**Which of the crystals of space group Cm has the wanted volume per atom**

The aim was to find, among 9 crystals of space group Cm, one whose volume per atom is 24.6 Å³ to within 0.5 Å³, calculating candidates one after another with PBE in CP2K.

Below, each candidate is shown with its known mean atomic mass.

```
candidate,mean atomic mass (u)
In3SbAsN,92.5
Ge3Sn2Te5,109.3
Sc2AlGaO6,28.3
ReWP4,82.3
HfGeSn2N4,68.1
TaNbP2,84.0
AlGa3AsN3,44.1
Al5GaP5N,31.1
Ga2In4As3P3,76.4
```

Earlier results for crystals of space group Cm show that those with a higher mean atomic mass mostly have a larger volume per atom, which guides the choice among these candidates.

1. A first calculation for ReWP4 yields a volume per atom of 14.7 Å³.
2. The result is under the target, so the next choice was Ge3Sn2Te5, with its higher mean atomic mass of 109.3 u. It gives 31.0 Å³.
3. A straight line through the last two results puts the target at a mean atomic mass of about 98.7 u. Of the remaining candidates, In3SbAsN (92.5 u) comes nearest, and it gives 26.4 Å³.
4. A linear estimate from the last two results points to a mean atomic mass of about 85.9 u. Among those left, TaNbP2 (84.0 u) is closest, with a result of 16.0 Å³.

Taken together, the results so far and the rule guiding the search place the wanted crystal at a mean atomic mass between 84.0 u and 92.5 u, but none of the remaining untried candidates falls in that range. The closest result was that of In3SbAsN, at 26.4 Å³, so the search ends here after four runs without a match.